### The effective electron mass of crystals that contain bromine: a search for a target value

There are 9 crystals that contain bromine to choose from. The aim is an effective electron mass of 0.223 mₑ, within 0.020 mₑ. Candidates are calculated one after the other with PBEsol in VASP 6.6.1.

We begin with known results. Earlier calculations provide the band gap of each candidate, as listed below.

```
candidate             band gap (eV)
BaBr2 (Pnma)                   4.10
Cu4Br3Cl (P-43m)               0.47
CsPbIBr2 (Imma)                1.29
Cs3RbI2Br2 (I4mm)              3.63
K2SnBr6 (P2_1/c)               1.71
Cs4SnPb3Br12 (Im-3m)           1.07
Cs3KIBrCl2 (P4/mmm)            4.08
LiCuIBr (P3m1)                 1.74
CsMgBr3 (P6_3/mmc)             4.09
```

Earlier results for crystals that contain bromine show a pattern. Those with a larger band gap mostly have a larger effective electron mass. This guides the choice of candidates.

The search starts with Cs3KIBrCl2, which gives 0.399 mₑ.

The value is too high. A smaller band gap is called for, so LiCuIBr comes next (1.74 eV). The result is 0.215 mₑ.

The result matches the target of 0.223 mₑ. This crystal is the one sought.